In this example we search among 11 sheets that contain manganese. The goal is a work function of 4.7 eV, within 0.1 eV. We run PBEsol calculations in VASP, one candidate after another. The next table shows one known value per candidate. It is the mean nearest-neighbour distance, taken from earlier calculations.

```
candidate  mean nearest-neighbour distance (Å)
MnFeTe2                                   2.55
MnPS3                                     2.14
Mn2GeO2                                   1.89
Mn2FeO6                                   1.89
MnPSe3                                    2.30
MnTe                                      2.53
MnBrO                                     2.13
MnCrO4                                    1.90
MnS                                       2.21
MnPTe3                                    2.51
MnAlP2S6                                  2.15
```

Earlier work on sheets that contain manganese gives us a hint. If the mean nearest-neighbour distance is larger, the work function is mostly smaller. We follow this hint when choosing.

We start with MnTe. The calculation gives 4.2 eV. The target is higher than this. We move to a crystal with a smaller mean nearest-neighbour distance. That is MnPTe3, at 2.51 Å. The result is 4.4 eV. The result is below what we want. We turn to MnS, which has a smaller mean nearest-neighbour distance of 2.21 Å. Its calculation gives 4.9 eV. A straight line through the last two results puts the target at a mean nearest-neighbour distance of about 2.33 Å. Of the remaining candidates, MnPSe3 comes nearest (2.30 Å), and it gives 4.8 eV. So this crystal matches the target of 4.7 eV. We can stop the search now.